## Finding the biaxial strain in its plane at which WMoS4 (single layer) reaches a target film height

Using PBEsol in VASP, we search for the biaxial strain in its plane at which the film height of WMoS4 (single layer) equals 3.06 Å within 0.01 Å. The settings you can choose from are 0, +1.5, +3 and +6 %, and nothing in between can be run.

Our first run is at +1.5 %. The result is 3.09 Å. That is too high. One run does not show which way to go, so the second run is at +6 %. It gives 3.00 Å. Drawing a straight line through the last two results, we expect the target at about +3.0 %. We run at the closest available setting, +3 %, and get 3.06 Å. The result is within the tolerance, and the search is finished after three runs.